### Finding a crystal with a set effective electron mass among crystals of space group P-4m2

Of 10 crystals of space group P-4m2, we looked for one with an effective electron mass of 0.182 mₑ to within 0.020 mₑ, calculating the effective electron mass with r2SCAN in VASP for one candidate at a time. The structures had been relaxed beforehand with PBE.

Earlier calculations had given the minimum direct gap for every candidate, as listed below.

| candidate | minimum direct gap (eV) |
|---|---|
| Zr2HfTiO8 | 2.7 |
| ZrTi3O8 | 2.6 |
| InAlN2 | 1.4 |
| ZrGeO4 | 1.5 |
| Zr2HfTiS8 | 0.6 |
| GaAlN2 | 3.1 |
| Zr2HfTiSe8 | 0.4 |
| ScAlN2 | 3.4 |
| AlBN2 | 3.6 |
| Cd2TeS | 0.9 |

Earlier results for crystals of space group P-4m2 showed that those with a larger minimum direct gap mostly had a larger effective electron mass, and this guided the choice.

We started with Cd2TeS, which gave 0.105 mₑ.

Since the result was too low, we chose ZrGeO4, with a larger minimum direct gap of 1.5 eV. It gave 0.287 mₑ.

A linear estimate from the last two results gave a minimum direct gap of about 1.2 eV. The closest remaining candidate was InAlN2 (1.4 eV), which gave 0.173 mₑ.

This was the crystal being looked for, and the search ended there.